Selecting among crystals of space group Pnma by formation energy

Among 11 crystals of space group Pnma, we searched for one with a formation energy of −0.7495 eV/atom, within 0.0300 eV/atom, calculating the formation energy with PET-OMat-S in UPET 0.3.1 for one candidate at a time.

The following table lists the candidates together with their mean nearest-neighbour distance, taken from earlier calculations.

```
candidate  mean nearest-neighbour distance (Å)
CsSrBr3                                   3.19
Co2Ge                                     2.37
BiSbSe3                                   2.74
YP2                                       2.62
CaH2                                      2.29
SrCaSn                                    3.30
Al2Ru                                     2.58
Mn3C                                      1.97
PbSnS3                                    2.60
ThPd                                      3.01
Pt2Ge                                     2.48
```

Earlier results for crystals of space group Pnma showed that those with a larger mean nearest-neighbour distance mostly had a lower formation energy. This trend guided the choice of candidates.

1. We began with Al2Ru, which gave −0.6106 eV/atom.
2. This result was too high, so a crystal with a larger mean nearest-neighbour distance was taken next: BiSbSe3, with 2.74 Å, gave −0.3058 eV/atom.
3. Contrary to the guiding tendency, the result for BiSbSe3 moved away from the target. Factors other than the mean nearest-neighbour distance evidently played a role, and the search continued. Since the value exceeded the target, the next candidate was chosen with a larger mean nearest-neighbour distance. The calculation for ThPd (3.01 Å) yielded −0.7631 eV/atom.

The result met the target of −0.7495 eV/atom within the tolerance, and this crystal was taken as the one sought.